## Searching crystals that contain copper for a target density

We search 12 crystals that contain copper for a density of 4.5 g/cm³, with a tolerance of 0.3 g/cm³, calculating one candidate at a time with RPBE in SIESTA. For every candidate, the mean atomic mass is already known and is given in the following table.

| candidate | structure | mean atomic mass (u) |
|---|---|---|
| Al2Cu3 | C2/m | 48.92 |
| AlCuIrRu | P4mm | 95.95 |
| Be2Cu | cubic Laves | 27.19 |
| Zr4Cu3Ir | P4/mmm | 93.47 |
| NbCu | CsCl type | 78.23 |
| Al3Cu | C2/m | 36.12 |
| Al4CuPt | I422 | 61.09 |
| Nb7Cu6 | R-3m | 79.36 |
| GaCuSeS | Cc | 61.08 |
| TiNbCu2 | Pmm2 | 66.97 |
| InCuAu | P3m1 | 125.11 |
| Al2Cu | P-3m1 | 39.17 |

Previous work on crystals that contain copper shows that a higher mean atomic mass mostly comes with a higher density, which gives us a sensible order in which to try the candidates.

First, NbCu is calculated, giving a density of 8.3 g/cm³.

To bring the value down, we pick a crystal with a lower mean atomic mass: Al2Cu, at 39.17 u. This gives 4.4 g/cm³.

The target of 4.5 g/cm³ is met within the tolerance, so this is the crystal we wanted.